Among 12 crystals of space group Imm2 that contain selenium, one is sought whose minimum direct gap lies within 0.04 eV of 1.61 eV. Each candidate is calculated in turn with LDA in VASP.

Earlier calculations give the following values of mean nearest-neighbour distance for the candidates.

| candidate | mean nearest-neighbour distance (Å) |
|---|---|
| Mg2Zn3Te4Se | 2.602 |
| Zn3Be2Te4Se | 2.465 |
| Pb4TeSe3 | 2.933 |
| MgZn2Se3 | 2.436 |
| Sc2GeTe2Se2 | 2.675 |
| Zn3Cd2Te4Se | 2.612 |
| Li2Bi2Se3S | 2.734 |
| ZnCd2Te2Se | 2.620 |
| Cd4PbSe5 | 2.636 |
| Zn3SeS2 | 2.314 |
| Zn3TeSeS | 2.407 |
| Zn4PbSe5 | 2.461 |

Among crystals of space group Imm2 that contain selenium, earlier calculations indicate that a larger mean nearest-neighbour distance usually goes with a smaller minimum direct gap, and the search is guided accordingly.

The search starts with Pb4TeSe3, which gives 0.75 eV.

Too low. Moving to a smaller mean nearest-neighbour distance, the search takes Cd4PbSe5, whose mean nearest-neighbour distance is 2.636 Å, and obtains 1.40 eV.

Linear estimate from the last two results: a mean nearest-neighbour distance of about 2.540 Å. The closest candidate left is Mg2Zn3Te4Se, at 2.602 Å, which gives 1.35 eV.

The outcome for Mg2Zn3Te4Se runs counter to the expected tendency. Clearly more than the mean nearest-neighbour distance matters here. The search is continued. Since the value lies below the target, Zn3Be2Te4Se is chosen for its smaller mean nearest-neighbour distance of 2.465 Å. Its result is 1.55 eV.

The last two results, taken on a straight line, point to a mean nearest-neighbour distance of about 2.424 Å. The next candidate is therefore MgZn2Se3 (2.436 Å), giving 1.63 eV.

This crystal meets the target of 1.61 eV, which concludes the search after five runs.